Here I looked for the biaxial strain in the (010) plane that gives LaLuO3 (Pnma) a mean nearest-neighbour distance of 2.223 Å, allowing a deviation of 0.001 Å. All runs used PBEsol in VASP. One thing to be aware of is that the setting cannot be varied freely. Runs are possible at -0.8, 0, +0.8 and +1.6 % and at no other values.

At 0 %, the starting point, the result is 2.229 Å. The current result is too high, and stretching a crystal usually moves its atoms apart. Putting those two together, the next setting to try was -0.8 %. It gave 2.223 Å. This is close enough to the target of 2.223 Å, and the search ends after two runs.